### The biaxial strain in the (010) plane at which ZnAl4Ag2Pd (Amm2) reaches a chosen mean nearest-neighbour distance

Using PBEsol as run in GPAW, calculations are performed for ZnAl4Ag2Pd (Amm2) at several values of the biaxial strain in the (010) plane until its mean nearest-neighbour distance lies within 0.0020 Å of 2.6107 Å. The calculations are possible at the settings -1.6, -0.8, 0, +0.8 and +1.6 % and at no others.

The first calculation, at 0 %, gives 2.6306 Å. Stretching a crystal usually moves its atoms apart, as is known from physics. With the current value too high, this fixes the side on which the next setting lies, and -1.6 % was therefore run. Its result was 2.6094 Å. This is within the tolerance, and the search ends here after two runs.